For K3MoF6 (Fm-3m), the volume per atom is to be brought to 14.602 Å³, within 0.200 Å³, by choice of pressure. Each run is a calculation with PBEsol in Quantum ESPRESSO 7.5. Only the following settings are available for calculation: 0, 5, 10 and 15 GPa.

Starting at 0 GPa gives 18.069 Å³. The current result is too high. It is known that pressure lowers the volume per atom. The search therefore moves to 5 GPa, which yields 16.355 Å³. From the last two runs, a straight line puts the target near 10.1 GPa. Taking the closest setting, 10 GPa, gives 15.322 Å³. A line through the last two points meets the target at about 13.5 GPa. The run at 15 GPa, the nearest setting, yields 14.564 Å³. The deviation from the target 14.602 Å³ is within the tolerance. The search ends here.